## A target formation energy among crystals of space group I4_1/amd

The aim is a formation energy of -2.336 eV/atom (within 0.090 eV/atom) among 10 crystals of space group I4_1/amd. PBE calculations in VASP treat one candidate at a time. Previously calculated values of the mean nearest-neighbour distance for all candidates are collected in the table that follows.

<table>
<tr><th>candidate</th><th>mean nearest-neighbour distance (Å)</th></tr>
<tr><td>AlAg</td><td>2.86</td></tr>
<tr><td>LaAsO4</td><td>1.85</td></tr>
<tr><td>MgZnO2</td><td>2.12</td></tr>
<tr><td>SrGa2</td><td>2.86</td></tr>
<tr><td>LiTiO2</td><td>2.04</td></tr>
<tr><td>LiAg</td><td>2.81</td></tr>
<tr><td>SnO2</td><td>2.09</td></tr>
<tr><td>TaGaO4</td><td>1.86</td></tr>
<tr><td>SiO2</td><td>1.77</td></tr>
<tr><td>GeO2</td><td>1.89</td></tr>
</table>

Within crystals of space group I4_1/amd, previous results link a larger mean nearest-neighbour distance mostly to a higher formation energy. The next candidate is chosen with this in mind.

Starting with SnO2 yields -1.586 eV/atom. Next is SiO2, whose mean nearest-neighbour distance of 1.77 Å is smaller. Its result is -2.570 eV/atom. Next comes LaAsO4, whose mean nearest-neighbour distance of 1.85 Å is closest to the linear estimate of 1.85 Å. Its result is -2.389 eV/atom. Matching the target of -2.336 eV/atom, this crystal is the one sought, found after three runs.